Calculations with PBEsol in VASP, made for one candidate at a time, are used to identify which of 13 crystals of two elements has a mean nearest-neighbour distance of 2.4282 Å, within 0.0300 Å. Known values of the mean atomic mass for all candidates appear in the table below.

```
candidate    structure  mean atomic mass (u)
AlC           P6_3/mmc                 19.50
CuIr            P4/mmm                127.88
Fe3Pd             R-3m                 68.49
Nb3Ge       Cu3Au type                 87.84
NbW4              R-3m                165.65
AgAu2         P6_3/mmc                167.27
TaMo3            Fm-3m                117.20
Cu8Ru           I4/mmm                 67.72
FePt         CsCl type                125.46
SrZn2      cubic Laves                 72.79
WC2             P6_222                 69.29
Cs3Bi            Fm-3m                151.93
Nb2Se3          P2_1/m                 84.55
```

For crystals of two elements, earlier results indicate that the mean nearest-neighbour distance is mostly larger where the mean atomic mass is higher. This trend guides the choice.

1. The search starts with Nb3Ge, whose mean nearest-neighbour distance is found to be 2.8659 Å.
2. The value is above the target. Moving to a lower mean atomic mass, the search turns to Cu8Ru (67.72 u), which gives 2.5154 Å.
3. This is too high, so a crystal with a lower mean atomic mass comes next: AlC, whose mean atomic mass is 19.50 u. It gives 2.0061 Å.

The search ended without a match. Based on the results gathered and the rule that guided the search, the wanted crystal was expected to have a mean atomic mass between 19.50 u and 67.72 u, yet none of the untried candidates fell within that range. The closest result was that of Cu8Ru, at 2.5154 Å.